Finding the biaxial strain in the (001) plane that gives Fe (bcc) a chosen in-plane stress

Our task is to find the biaxial strain in the (001) plane for which the in-plane stress of Fe (bcc) comes to -2.750 GPa, allowing a deviation of 0.500 GPa. The calculations are done with PBE in VASP. Only a fixed set of settings is available for the runs, namely -2, -1, +1 and +2 %.

A first run at +1 % returns 2.646 GPa.
The result so far is too high. Since more stretching needs more tensile stress, the next setting should lie on the side that corrects this, so we ran -1 %, which gave -2.594 GPa.
The value is within the tolerance, which completes the search after two runs.